This section follows a search for the biaxial strain in the (10-10) plane that brings the volume per atom of Al3Ga4InSb8 (R3m) to 30.833 Å³, with a tolerance of 0.070 Å³, based on PET-MAD-S 1.6 runs in UPET 0.3.1. Runs are available at -1.2, 0, +1.2 and +2.4 % and at no other settings, which means the setting in question can only be one of these.

The search begins at +1.2 %, where the result is 30.375 Å³. It is known that stretching a crystal usually gives it more volume. With the current value too low, this pointed the search toward +2.4 %, and the run there gave 30.869 Å³. This lies within the tolerance, so the search ends here after two runs.